The aim here is a density of 4.74 g/cm³ for Ta2O5 (Pbam), accurate to 0.10 g/cm³, and the setting to vary is the share of Ta replaced by Nb. All runs use MACE-MPA-0 in MACE 0.3.16. We should keep in mind that runs can only be made at the following settings: 0, 25, 50, 75 and 100 %.

The first calculation is done at 75 %. It gives 4.16 g/cm³. That is too low, and from one run we cannot tell which way to go. So we try 100 % as well, which gives 3.56 g/cm³. Treating the last two runs as lying on a straight line, the target falls at about 51 %. At 50 %, the nearest available setting, we find 4.78 g/cm³. That meets the tolerance, and we can stop after three runs.